Co7Pt (Fm-3m): density against biaxial strain in the (001) plane

We look for the biaxial strain in the (001) plane at which Co7Pt (Fm-3m) has a density of 11.088 g/cm³. A deviation of up to 0.010 g/cm³ is accepted. Each run is a PBEsol calculation with GPAW. The list of possible settings is fixed: 0, +1, +2 and +3 %. Runs at other settings are not possible.

We start at +3 %. The result is 11.017 g/cm³. So far the result is too low. From physics, stretching a crystal usually lowers its density. The next setting is chosen on the side this points to. +1 % gives 11.178 g/cm³. From a linear estimate, the target lies at about +2.1 %. We pick +2 %, the nearest available setting, and get 11.093 g/cm³. The result falls within the tolerance. The search is done, with three runs in total.